The task: among 13 point defects in crystals that contain tin, find one whose maximum gap near the Fermi level is 1.75 eV, within 0.10 eV. We run HSE06 in the unnamed plane-wave code for one crystal at a time. Earlier calculations give the distance to the site's neighbours of each candidate. Here they are.

| candidate | crystal structure | defect | mean distance to neighbours (Å) |
|---|---|---|---|
| Cu2ZnSnS4 | I-42m | 20% Hf | 2.41 |
| Ag2HgSnSe2S2 | C2 | 25% Au | 2.77 |
| SrSnO3 | Imma | 16.7% S | 2.48 |
| Sr4SnO6 | R-3c | Ga-doped, cell of 44 atoms | 2.03 |
| ZnSnAs2 | I-42d | Si-doped, cell of 32 atoms | 2.40 |
| CdSnP2 | I-42d | Ge-doped, cell of 40 atoms | 2.36 |
| SnS2 | Fd-3m | 25% Si | 2.34 |
| Ca2Sn3O8 | C2/m | Ta-doped, cell of 26 atoms | 2.01 |
| BeAg2SnSe4 | I-4 | Cl-doped, cell of 32 atoms | 2.00 |
| Ba2SnO4 | I4/mmm | Pb-doped, cell of 35 atoms | 2.15 |
| Cd2Sn2Sb3P | C2 | 8.33% Bi | 2.97 |
| Cu2ZnSnSe4 | I-4 | Ag-doped, cell of 32 atoms | 2.59 |
| Sr2SnO4 | Cmce | V-doped, cell of 28 atoms | 1.94 |

Among point defects in crystals that contain tin, a larger distance to the site's neighbours mostly goes with a smaller maximum gap near the Fermi level, according to earlier results. That helps us pick the next candidate. We start with V-doped Sr2SnO4. The result is 3.16 eV. Too high. The next candidate should have a larger distance to the site's neighbours. We choose SnS2 with 25% Si, whose distance to the site's neighbours is 2.34 Å, and get 1.76 eV. This is the crystal we were looking for.